Screening crystals of three elements for a target formation energy

Runs with PBEsol in GPAW 26.7.0 are made on 14 crystals of three elements, one candidate at a time, to find one with a formation energy of −0.418 eV/atom to within 0.090 eV/atom.

Earlier calculations give the following values of mean nearest-neighbour distance for the candidates.

| candidate | mean nearest-neighbour distance (Å) |
|---|---|
| TiSnO3 (I4/m) | 1.8955 |
| HfGeO4 (P4/nbm) | 1.8686 |
| TaCo6Ge6 (P6/mmm) | 2.4252 |
| CoNiSi4 (C2/m) | 2.2984 |
| NaAsSe2 (R3m) | 2.7704 |
| KIF2 (R-3m) | 2.2228 |
| MgPdO2 (R-3m) | 2.1397 |
| NiSi3P4 (I-42m) | 2.1932 |
| NbMoO5 (I4mm) | 1.8590 |
| CoW4P (P4/mcc) | 2.4781 |
| Al4Ni3Cu (P4/mmm) | 2.4852 |
| Sc2ZnPb (P4/mmm) | 2.9461 |
| TiSiO4 (Cmmm) | 1.8313 |
| PbS2O5 (P2_1/c) | 1.6596 |

As a guide: in earlier results for crystals of three elements, a larger mean nearest-neighbour distance usually came with a higher formation energy. A first run on KIF2 returns a formation energy of −1.851 eV/atom. Since that is too low, NaAsSe2 is run next for its larger mean nearest-neighbour distance (2.7704 Å). It gives −0.509 eV/atom. On a straight line through the last two results, the target would lie at a mean nearest-neighbour distance of roughly 2.8075 Å. Among the remaining candidates Sc2ZnPb comes closest, with 2.9461 Å. It gives −0.382 eV/atom. That matches the target of −0.418 eV/atom. Search closed after three runs.